Controlling the density of TaN (WC type) with the share of N replaced by C: a worked exercise

The density of TaN (WC type) depends on the share of N replaced by C. We look for the share of N replaced by C at which it equals 13.552 g/cm³, within 0.050 g/cm³. All runs use LAK in VASP. Only the settings 0, 33.3, 66.7 and 100 % are available for the calculations.

Start with a run at 66.7 %. This gives 13.952 g/cm³.

That is too high. A single point does not show the trend. A run at 100 % gives 13.587 g/cm³. This is within the tolerance. The search ends here.